Searching among crystals of space group P-6m2 for a given band gap

The problem is to find which of 10 crystals of space group P-6m2 has a band gap of 1.711 eV, within 0.100 eV. The band gap is calculated with HSE06 in VASP, for one candidate at a time. The structures on which these results rest had been relaxed with PBEsol beforehand. The known values of the mean atomic mass for the candidates are given in the following table.

```json
[
  {"candidate": "Sc2TiN2O2", "mean atomic mass (u)": 28},
  {"candidate": "La2ScAlO6", "mean atomic mass (u)": 45},
  {"candidate": "Si3Ge", "mean atomic mass (u)": 39},
  {"candidate": "Fe3N", "mean atomic mass (u)": 45},
  {"candidate": "Ca4Sb2Se", "mean atomic mass (u)": 69},
  {"candidate": "Sn2SbBr", "mean atomic mass (u)": 110},
  {"candidate": "Sn2SbCl", "mean atomic mass (u)": 99},
  {"candidate": "Sn2SbI", "mean atomic mass (u)": 122},
  {"candidate": "LaScIn2O6", "mean atomic mass (u)": 51},
  {"candidate": "Ba2Ag2SeC", "mean atomic mass (u)": 97}
]
```

The choice is guided by a tendency seen in earlier results for crystals of space group P-6m2: a higher mean atomic mass mostly goes with a smaller band gap.

Starting with Sn2SbBr, we obtain 0.000 eV. As the result is too low, we proceed to Ca4Sb2Se, whose mean atomic mass of 69 u is lower. The calculation gives 1.754 eV. This meets the requirement, and the search is complete after two runs.